### Search over pressure for a target minimum direct gap of CdS (P6_3mc)

For CdS (P6_3mc), the pressure is varied until the minimum direct gap comes to 2.739 eV, within 0.010 eV. The calculations use PBE0@PBE in GPAW. Geometries were taken from a prior relaxation with PBE. The choice of setting is restricted to 0, 1.5, 3 and 4.5 GPa.

Starting at 0 GPa gives 2.607 eV. The value from the first run, taken at a range limit, is under the target. The search continues on the one open side with 1.5 GPa, which gives 2.681 eV. From the last two runs, a linear estimate gives roughly 2.7 GPa. The closest setting that can be used is 3 GPa. It yields 2.746 eV. This is within the tolerance, and the search ends after three runs.